# Which of the crystals of space group P2 reaches a given density

We calculate the density of 10 crystals of space group P2 one by one with PBE in VASP 6.6.1 until one reaches 2.47 g/cm³ within 0.20 g/cm³. Each candidate comes with a known mean atomic mass, collected in the table below.

| candidate | mean atomic mass (u) |
|---|---|
| Si5O12 | 19.6 |
| In3SbAs2 | 102.7 |
| Si2SnB3 | 34.6 |
| In5Sb2As3 | 104.2 |
| AlN | 20.5 |
| Mg5CdS6 | 35.5 |
| TaPbO4 | 75.4 |
| Si2N | 23.4 |
| HfSi3O8 | 32.6 |
| BeH2 | 3.7 |

Among crystals of space group P2, a higher mean atomic mass mostly goes with a higher density, according to earlier results. The search uses this to pick the next candidate.

The first candidate is Si2SnB3, and its density comes out as 4.20 g/cm³. To bring the result down, we take a crystal with a lower mean atomic mass, namely BeH2 at 3.7 u. Its result is 0.71 g/cm³. A linear estimate from the last two results places the target near a mean atomic mass of 19.3 u. The nearest remaining candidate is Si5O12 (19.6 u), which yields 2.45 g/cm³. The value lies within the tolerance, so this is the crystal in question and no further candidates need checking.